The question here is at which pressure the band gap of AlInAs2 (R3m) reaches 0.60 eV, within 0.03 eV, and calculations with PBEsol in VASP are used to answer it. At our disposal are runs at the settings 0, 2, 4 and 8 GPa and at no others, and it is within this set that the answer has to be found.

Starting at 0 GPa, one obtains 0.51 eV. Since the first run used a boundary setting and fell short of the target, there was no choice about the direction in which to proceed. The following run, with 4 GPa, gave 0.82 eV. The last two runs, joined by a straight line, suggest that the target is reached at about 1.2 GPa. We therefore take 2 GPa, the nearest setting, and obtain 0.67 eV. The search ends without a setting that meets the tolerance. The neighbouring settings 0 GPa and 2 GPa give results on either side of 0.60 eV, but neither lies close enough to it. The nearer of the two is 2 GPa, with 0.67 eV, and a straight line between the two results reaches 0.60 eV at about 1.1 GPa.